It is to be found which of 14 crystals of space group R-3m reaches a transverse speed of sound of 4.63 km/s to within 0.10 km/s. For this, HSE06 calculations in the unnamed code are run on one candidate at a time. The table below lists the known mean atomic mass of each candidate.

```
candidate  mean atomic mass (u)
Ta5Nb                     166.3
Al4GaN5                    24.8
Ti3Co4Pt                   71.8
GaIn4N5                    59.9
Hf2AlN                     99.5
Ti3Co4Cu                   55.4
ZrTaC2                     74.0
ScSiO                      29.7
InCuO2                     52.6
CuScO2                     35.1
KInSe2                     78.0
Ti3N2                      34.3
Ti2Co3Ir3                 106.1
AlGaAu2O4                  69.3
```

For crystals of space group R-3m, it is known from earlier results that a higher mean atomic mass mostly goes with a lower transverse speed of sound. Candidates are chosen with this in mind.

1. A first calculation was made for Ta5Nb, giving 2.05 km/s.
2. Since the result was too low, Hf2AlN was chosen next for its lower mean atomic mass of 99.5 u. A value of 3.07 km/s was obtained.
3. To bring the result up, a candidate with a lower mean atomic mass is needed. The next calculation is for Ti3Co4Cu, with a mean atomic mass of 55.4 u, and gives 2.93 km/s.
4. With Ti3Co4Cu, the result moved in the wrong direction, contrary to the rule of thumb. The mean atomic mass alone is evidently not decisive, and the search was carried on. Since the result was too low, Al4GaN5 was chosen next for its lower mean atomic mass of 24.8 u. A value of 6.71 km/s was obtained.
5. A straight line through the last two results puts the target at a mean atomic mass of about 41.6 u. Of the remaining candidates, CuScO2 comes nearest (35.1 u), and it gave 3.32 km/s.
6. According to a straight line through the last two results, a mean atomic mass of about 31.1 u is needed. The nearest remaining candidate, ScSiO (29.7 u), gave 4.68 km/s.

With this result, the crystal sought is identified, and the search is stopped.